# Finding the shear strain between [110] and [001] at which InP (zinc blende) reaches a given mean nearest-neighbour distance

For InP (zinc blende), a mean nearest-neighbour distance of 2.5426 Å is wanted, with a tolerance of 0.0009 Å. The shear strain between [110] and [001] is changed from run to run, and the mean nearest-neighbour distance is calculated each time with PBEsol in the unnamed code. For this question, the settings at which runs can be carried out are 0, +1.2, +2.4 and +3.6 %, and no others.

The search is started at +1.2 %, where 2.5408 Å is obtained. So far the value is too low. One run is not enough to show which way to go, so the calculation is repeated at +3.6 %, giving 2.5324 Å. The result is further from the target than before, which shows that the wrong direction was chosen. A run at 0 %, on the other side, gives 2.5453 Å. The search ends here without success. Between 0 % and +1.2 % there is no further setting, and the target of 2.5426 Å is passed somewhere between their results, yet both lie outside the tolerance. +1.2 % gives the nearest value, 2.5408 Å. Interpolating linearly, about +0.7 % would be needed.